Screening crystals that contain gallium for a target shear modulus

Which of 12 crystals that contain gallium has a shear modulus of 25.6 GPa, to within 2.0 GPa? To answer this, the shear modulus is calculated for one candidate at a time, with PET-OMat-S in UPET. Earlier calculations give the formation energy for every candidate, as set out in the following table.

```
candidate      structure  formation energy (eV/atom)
GaNi9Ge2           P-3m1                     −0.2865
Ga3In3Sb2As4        P3m1                     −0.1820
GaAg6Sn            P-6m2                     −0.0099
Ga4AsP3               Cm                     −0.3861
Hf3ZnGa3Co2          P-6                     −0.4937
AlGaInP3            Pmm2                     −0.4094
Sc3Al3Ga2Ru        P-62m                     −0.6490
Al2GaP3             Imm2                     −0.5588
AlGa4InN6             Cm                     −0.5444
AlGa4P4N             R3m                     −0.3887
Al3GaIn2SbAs5         Cm                     −0.3053
YGa2              P6/mmm                     −0.6539
```

Within crystals that contain gallium, earlier calculations suggest that a higher formation energy usually comes with a lower shear modulus. That tendency guides which candidate is tried next.

The search begins with Al3GaIn2SbAs5, for which the calculation gives 31.8 GPa. That is too high, so the next candidate is a crystal with a higher formation energy: GaNi9Ge2, whose formation energy is −0.2865 eV/atom. It gives 83.8 GPa. With GaNi9Ge2 the value moved in the wrong direction, which shows that formation energy does not decide everything. The search continues. Since the value exceeds the target, the next candidate should have a higher formation energy. This is GaAg6Sn, at −0.0099 eV/atom, which yields 10.2 GPa. That is too low, so the next candidate is a crystal with a lower formation energy: Ga3In3Sb2As4, whose formation energy is −0.1820 eV/atom. It gives 24.6 GPa. This crystal is therefore the one we were looking for, and no further candidates need checking.